### A target effective electron mass among crystals that contain antimony

The task is to find which of 12 crystals that contain antimony has an effective electron mass of 0.27 mₑ, give or take 0.02 mₑ. Each candidate is calculated in turn with r2SCAN, using VASP.

The starting point is the band gap of each candidate, which earlier calculations have already supplied:

```
candidate             band gap (eV)
In4SbP3 (P-43m)                0.34
Si2Sb3AsO14 (P3)               2.56
AlGa2SbAs2 (Imm2)              0.84
Al3Ga2In2Sb7 (I-4m2)           0.81
NaSbO3 (R-3)                   3.56
Al8In2Sb4AsP5 (Cm)             0.79
Mg2Ge2SbAs2P (C2)              1.08
NaSbO3 (Cmcm)                  1.61
Mg2Ge2SbAs3 (C2)               0.92
Al2GaInSb2P2 (Cm)              0.34
Al5GaSb5As (Pmm2)              1.03
AlInSbP (P-4m2)                0.53
```

In earlier results for crystals that contain antimony, the band gap and the effective electron mass have mostly risen together, so that a larger band gap meant a larger effective electron mass. The search follows this trend.

First in line is Mg2Ge2SbAs3, with a result of 0.10 mₑ. This is too low, so the next candidate should have a larger band gap: NaSbO3 (Cmcm), with 1.61 eV. It gives 0.44 mₑ. A linear estimate from the two latest results suggests a band gap of roughly 1.27 eV. Among those not yet tried, Mg2Ge2SbAs2P is nearest, with 1.08 eV. Its result is 0.13 mₑ. So the search ends without finding the crystal it was looking for. Taken together, the earlier results and the search rule narrow the band gap down to between 1.08 eV and 1.61 eV, a window that none of the remaining candidates enters. The nearest approach to the target of 0.27 mₑ was made by Mg2Ge2SbAs2P, with 0.13 mₑ.